**Tuning the volume per atom of Mn3Ni3Sn2 (Pm) by strain along [100] under uniaxial stress**

At which strain along [100] under uniaxial stress does Mn3Ni3Sn2 (Pm) have a volume per atom of 14.130 Å³? Tolerance 0.010 Å³. Runs use PBE in VASP 6.6.1. We can compute at -2.4, -1.2, 0, +1.2 and +2.4 % and at no other settings.

Initial setting 0 %. Got 14.199 Å³. The result is too high. From physics, stretching a crystal usually gives it more volume. So the search goes to -2.4 %. It gives 14.054 Å³. By a straight line through the last two points, the target lies at about -1.1 %. The run at -1.2 %, the closest setting available, gives 14.128 Å³. This is within the tolerance of the target. The search ends.